## Finding a target minimum optical phonon frequency among crystals that contain antimony

Calculations with PET-OMAD-S in UPET, one candidate at a time, should find which of 10 crystals that contain antimony has a minimum optical phonon frequency of 36.58 cm⁻¹ within 0.90 cm⁻¹.

Earlier calculations provide the following values of the bulk modulus for the candidates.

```
candidate     structure  bulk modulus (GPa)
In4SbP3           P-43m                56.7
CsCdSb           P4/nmm                18.0
Al2BSb3            P3m1                60.0
Al3In3Sb5As          Pm                47.2
Pt6BiSb            I4mm               167.8
Sb2Se          I4_1/amd                54.8
Bi4Sb            I4/mmm                59.3
In7SbAs6          I-4m2                50.4
Al2In4Sb3As3       Pmm2                50.0
In4SbAsP2         I-42m                53.6
```

Earlier results for crystals that contain antimony guide the search. In these crystals, the minimum optical phonon frequency is mostly higher when the bulk modulus is higher. The first candidate, In7SbAs6, gives 31.31 cm⁻¹. Too low, so we pick a crystal with a higher bulk modulus, namely Al2BSb3 at 60.0 GPa. It yields 43.85 cm⁻¹. A linear estimate gives a bulk modulus of about 54.4 GPa. Sb2Se comes nearest among the remaining candidates, with 54.8 GPa, and its result is 36.46 cm⁻¹. This value meets the target of 36.58 cm⁻¹, so the search has found its crystal.